## Adjusting the biaxial strain in its plane to set the maximum zone-centre phonon frequency without LO shift of WMoS4 (single layer)

The search concerned WMoS4 (single layer): at which biaxial strain in its plane would its maximum zone-centre phonon frequency without LO shift be 439.2 cm⁻¹, within 1.0 cm⁻¹? It was carried out with PBEsol in VASP. Calculations could be performed at 0, +1, +2 and +4 %, and at these settings alone.

At 0 %, the first calculation yielded 459.9 cm⁻¹.

The first run used the extreme setting at one end of the available range, and its value was already too high. Only settings on one side of it could therefore bring the value down, and the next run used +1 %, which gave 455.2 cm⁻¹.

A straight line through the two most recent runs met the target at roughly +4.4 %. Since +4 % was the nearest available setting, it was taken next. It gave 438.9 cm⁻¹.

It fell within the tolerance, so the search stopped at this point.